### Which biaxial strain in the (100) plane gives ZnCdO2 (P4/mmm) the mean nearest-neighbour distance we want

This search looks for the biaxial strain in the (100) plane that gives ZnCdO2 (P4/mmm) a mean nearest-neighbour distance of 2.2604 Å, within 0.0005 Å. All runs use PBEsol in the unnamed code. The available settings are 0, +1.2, +2.4 and +3.6 %, and no others can be run.

At 0 %, the first calculation gives 2.2520 Å. So far the result is too low. The physics helps here: stretching a crystal usually moves its atoms apart. Following that, we go to +1.2 %, which gives 2.2590 Å. Going further in the same direction, the run at +2.4 % gives 2.2603 Å. This falls inside the tolerance, so the search is finished.